## Maximum gap near the Fermi level of gallium-doped crystals that contain sulfur: screening for a target value

Task: among 11 gallium-doped crystals that contain sulfur, find one with a maximum gap near the Fermi level of 0.31 eV ± 0.05 eV. Candidates are calculated one by one with r2SCAN+rVV10 in the unnamed code.

From earlier calculations, the distance to the site's neighbours is available for every candidate. These values are tabulated below.

```
candidate   crystal structure                      defect  mean distance to neighbours (Å)
Pb3TeSeS                 P3m1  Ga-doped, cell of 24 atoms                           2.8736
Cu2ZnSnS4              Pmn2_1  Ga-doped, cell of 32 atoms                           2.2916
ZnCu2GeS4               I-42m  Ga-doped, cell of 40 atoms                           2.2788
InS                      Pnnm  Ga-doped, cell of 32 atoms                           2.4436
Pb3Se2S                  Immm  Ga-doped, cell of 30 atoms                           2.9705
GeSnSeS                    Pm  Ga-doped, cell of 32 atoms                           2.4666
MgCu2SiS4              Pmn2_1  Ga-doped, cell of 32 atoms                           2.2638
Ge3SnSe3S                  Pm  Ga-doped, cell of 32 atoms                           2.4631
MoS2                 P6_3/mmc  Ga-doped, cell of 24 atoms                           2.4387
PdGeS3                   C2/m  Ga-doped, cell of 30 atoms                           2.2714
BeCd3Se2S2               Cmm2  Ga-doped, cell of 32 atoms                           2.4166
```

The selection was guided by earlier results for gallium-doped crystals that contain sulfur, according to which those with a larger distance to the site's neighbours mostly have a smaller maximum gap near the Fermi level.

First run, Ga-doped GeSnSeS: maximum gap near the Fermi level 0.61 eV. This is too high, so a crystal with a larger distance to the site's neighbours is taken next: Ga-doped Pb3TeSeS, with 2.8736 Å. It gives 0.26 eV. This crystal is the one sought, and the search ends here.